Here the thickness of a film with (110) faces is varied until the ionisation energy of ZnTe (zinc blende) comes to 5.404 eV, allowing 0.010 eV either way. Each run is a PBE calculation in VASP. Of all the settings one might want, only 4.4, 6.5, 8.7 and 10.9 Å can actually be computed.

A first run at 6.5 Å comes out at 5.255 eV.
Since the result is too low and a single run cannot tell the direction, I checked 8.7 Å as well. The result there is 5.233 eV.
The result got further from the target, so I switched direction and tried 4.4 Å, which gives 5.404 eV.
That is within tolerance of the target, so the search stops here.

Below is a summary of the runs discussed so far, listed in the order they were done.

```json
[
  {"thickness (Å)": 6.5, "ionisation energy (eV)": 5.255},
  {"thickness (Å)": 8.7, "ionisation energy (eV)": 5.233},
  {"thickness (Å)": 4.4, "ionisation energy (eV)": 5.404}
]
```